# Finding the share of S replaced by Se that gives PbS (rock salt) a chosen volume per atom

At which share of S replaced by Se does the volume per atom of PbS (rock salt) reach 28.589 Å³, within 0.100 Å³? Calculations with PET-OMat-S in UPET 0.3.1 answer this. Runs are possible at 0, 25, 50, 75 and 100 %, and not at any setting in between.

Starting at 100 %, the calculation gives 30.040 Å³.
The search began at the edge of the available settings, where the result came out too high. This leaves one direction open, and the run with 75 % gives 29.296 Å³.
A straight line through the last two runs reaches the target at about 51 %. The nearest available setting is 50 %, which gives 28.602 Å³.
Since this falls within the tolerance, the search is complete after three runs.